We ask which of 13 films with (010) faces that contain selenium has a surface energy of 0.28 J/m², within 0.01 J/m². We compute the surface energy for one candidate at a time with PET-MAD-S 1.6 in UPET. Previous calculations provide the mean nearest-neighbour distance for all candidates. The table below collects them.

\begin{tabular}{lrrr}
\hline
candidate & crystal structure & film & mean nearest-neighbour distance (Å) \\
\hline
InSe(010) & Pnnm & 11.1 Å & 2.69 \\
K2Au2GeSe4(010) & Fddd & 7.0 Å & 2.59 \\
Pb3TeSe2(010) & C2/m & 13.4 Å & 2.92 \\
Zn5Te4Se(010) & Cm & 8.5 Å & 2.53 \\
SrAgBiSe3(010) & P2\_1/m & 10.4 Å & 2.75 \\
ZnBe2CdTe3Se(010) & Cm & 10.3 Å & 2.40 \\
Zn2Cd3TeSe4(010) & Cm & 8.6 Å & 2.51 \\
Pb3SeS2(010) & Immm & 12.0 Å & 2.75 \\
AlAgSeS(010) & Cc & 12.5 Å & 2.36 \\
Mg3Zn3Se5S(010) & Cm & 12.3 Å & 2.43 \\
Pb5Se2S3(010) & Immm & 12.2 Å & 2.76 \\
LaSeBr(010) & Pnma & 9.0 Å & 2.91 \\
Sn2Sb2Te4Se(010) & Cm & 6.1 Å & 2.80 \\
\hline
\end{tabular}

Among films with (010) faces that contain selenium, those with a larger mean nearest-neighbour distance mostly have a lower surface energy, according to earlier results. The search uses this trend.

The first candidate is SrAgBiSe3(010). Its surface energy comes out as 0.47 J/m². The value lies above the target, so we move to a larger mean nearest-neighbour distance. Pb3TeSe2(010) has 2.92 Å and gives 0.28 J/m². With this result inside the tolerance, the search identifies this crystal and stops.